The strain normal to the plane of Mn2Pd5Pt (P4/mmm) as a function of biaxial strain in the (110) plane, and where it hits the target

We look for the biaxial strain in the (110) plane that brings the strain normal to the plane of Mn2Pd5Pt (P4/mmm) to 1.6 %, within 0.1 %, calculating each setting with PBEsol in VASP. Only the settings -1.6, -0.8, +0.8 and +1.6 % are available, so the search is limited to these values.

We start at +0.8 % and get -0.6 %. The value so far is too low. Since a crystal that is stretched in a plane usually gets thinner across it, we move to -0.8 %, which gives 0.7 %. A straight line through the last two runs reaches the target at about -1.91 %. The nearest available setting is -1.6 %, which gives 1.6 %. The value lies within the tolerance of the target, so no further runs are needed.